## Finding the wanted band gap among crystals of space group P-4m2

The task is to find, among 16 crystals of space group P-4m2, one whose band gap is 2.592 eV, within 0.200 eV. I calculate candidates one by one with HSEsol in VASP. The geometries are those relaxed with PBEsol, a separate step with another method. I start from the known mean atomic mass of the candidates, listed here.

| candidate | mean atomic mass (u) |
|---|---|
| GaInP2 | 62 |
| ScGaN2 | 36 |
| Lu3Si2F | 100 |
| RbTiCuN2 | 45 |
| Li4Ti2SiGeO10 | 21 |
| Zn2SeS | 60 |
| Pb2TeSe | 155 |
| ZrTiO4 | 34 |
| ZrHfO4 | 56 |
| AlInAs2 | 73 |
| ScInN2 | 47 |
| MgScInC2 | 42 |
| In2O3 | 56 |
| Hg2TeSe | 152 |
| In2AsN | 80 |
| LaNbO4 | 49 |

Earlier results for crystals of space group P-4m2 show that those with a higher mean atomic mass mostly have a smaller band gap, and I use that to guide the choice.

My first calculation is for ZrTiO4 and gives 3.855 eV. Since the result lies above the target, I pick Zn2SeS, whose mean atomic mass is higher at 60 u. It gives 2.701 eV. It falls within the tolerance, so this crystal is the one, found after two runs.